For MoSi2 (I4/mmm), I searched for the pressure that gives an electron mean free path at 300 K of 46.3 nm within 0.5 nm, using calculations with r2SCAN in the unnamed plane-wave code. Only 0, 3, 6 and 12 GPa could be used as settings in my runs.

At 6 GPa, where I began, the value came out as 45.4 nm. Since the result was too low and a single run did not show the direction, I ran a second calculation at 0 GPa, which gave 42.5 nm. The change was in the wrong direction, so I switched to 12 GPa on the opposite side and got 47.8 nm. I found no setting that works. The neighbouring settings 6 GPa and 12 GPa give results on either side of 46.3 nm, yet both are outside the tolerance. Of the two, 6 GPa comes closest with 45.4 nm, and a linear estimate puts the target at about 8.2 GPa.